Consider 13 crystals of two elements. Using MACE-MPA-0 in MACE 0.3.16, we calculate the density candidate by candidate until one reaches 7.9 g/cm³ within 0.3 g/cm³.

The mean atomic mass is already known for every candidate and is listed in the table below.

```
candidate            mean atomic mass (u)
AlCo (P6/mmm)                        43.0
VP (NiAs type)                       41.0
NiO (R-3m)                           37.3
Ge3P4 (P-43m)                        48.8
MoPb2 (P6_222)                      170.1
TiPt (P4/mmm)                       121.5
AgAu5 (R32)                         182.1
ZrSi2 (Fddd)                         49.1
Hf2S (P6_3/mmc)                     129.7
NbCo2 (cubic Laves)                  70.3
Fe3Pd5 (Pmm2)                        87.5
TaP4 (C2/c)                          61.0
MoC (WC type)                        54.0
```

Earlier results for crystals of two elements show that those with a higher mean atomic mass mostly have a higher density, and we use this to guide the choice among the candidates.

The first candidate is Fe3Pd5, and its density comes out as 10.1 g/cm³. We are above the target and therefore move to a lower mean atomic mass. For TaP4, at 61.0 u, we find 5.9 g/cm³. If the last two results are joined by a straight line, the target falls at a mean atomic mass of about 73.6 u. The remaining candidate closest to this is NbCo2, with 70.3 u, and we find 9.1 g/cm³. Having completed three runs, we can state the outcome of the exercise. The rule of the search, read against the results obtained, requires a mean atomic mass between 61.0 u and 70.3 u if the crystal is to reach 7.9 g/cm³. Since none of the remaining candidates has a mean atomic mass in that range, the search stops here without a match, the nearest result being 9.1 g/cm³ for NbCo2.